# Screening tungsten-doped crystals that contain carbon for a chosen change in volume per atom

We are looking among 10 tungsten-doped crystals that contain carbon for one with a change in volume per atom of −0.53 %, give or take 0.02 %. Each candidate is calculated separately with PET-OMat-S in UPET. Earlier calculations give the distance to the site's neighbours of each candidate. The table below lists them.

| candidate | crystal structure | defect | mean distance to neighbours (Å) |
|---|---|---|---|
| Zr2HfCN2 | I4mm | W-doped, cell of 30 atoms | 2.2976 |
| TaVC2 | I4_1/amd | W-doped, cell of 32 atoms | 2.1702 |
| Zr2Ta5C7 | C2/m | W-doped, cell of 28 atoms | 2.2551 |
| TiTaNb2C4 | P2/m | W-doped, cell of 32 atoms | 2.1970 |
| ScTaC2 | R-3m | W-doped, cell of 28 atoms | 2.1960 |
| TiNbAlC | P-3m1 | W-doped, cell of 32 atoms | 2.1062 |
| TaNbC2 | R-3m | W-doped, cell of 28 atoms | 2.2297 |
| Zr2Hf2CN3 | R-3m | W-doped, cell of 32 atoms | 2.2769 |
| SiC | P6_3mc | W-doped, cell of 32 atoms | 1.9975 |
| Ti6TaVC4 | Cm | W-doped, cell of 24 atoms | 2.0939 |

For tungsten-doped crystals that contain carbon, earlier results point to a pattern: when the distance to the site's neighbours is larger, the change in volume per atom is mostly smaller. We choose candidates with that in mind.

We start with W-doped SiC: 1.72 %.

Above the target, so a larger distance to the site's neighbours is next: W-doped Zr2Ta5C7 with 2.2551 Å. Result: −0.52 %.

This is the crystal we were after, found after two runs.